**Finding the strain along [001] under uniaxial stress that gives TaNbC2 (C2/m) a chosen density**

What strain along [001] under uniaxial stress gives TaNbC2 (C2/m) a density of 10.993 g/cm³, within 0.009 g/cm³? r2SCAN calculations in VASP provide the answer. Calculations are available only at -1.6, -0.8, 0, +0.8 and +1.6 %.

At −0.8 %, the first run gives 11.085 g/cm³. So far the result is too high, and stretching a crystal usually lowers its density. The search therefore continues with +0.8 %, giving 10.996 g/cm³. This meets the target of 10.993 g/cm³ within the tolerance after two runs.